Calculations with PBE+D3(BJ), run in the unnamed code, were set up to find the biaxial strain in the (0001) plane at which the volume per atom of WMoS4 (P-6m2) reached 17.092 Å³, give or take 0.030 Å³. Only a fixed set of settings was available for the simulations: -1, -0.5, 0, +0.5 and +1 %.

The initial run was made at +1 % and gave 17.665 Å³. With the current value too high, the search drew on a basic fact: stretching a crystal usually gives it more volume. Following it, the next run was made at +0.5 % and gave 17.518 Å³. A linear estimate from the last two runs put the target near -0.95 %, so the run was made at -1 %, the closest setting available. It gave 17.085 Å³. That was close enough to 17.092 Å³, and the search ended after three runs.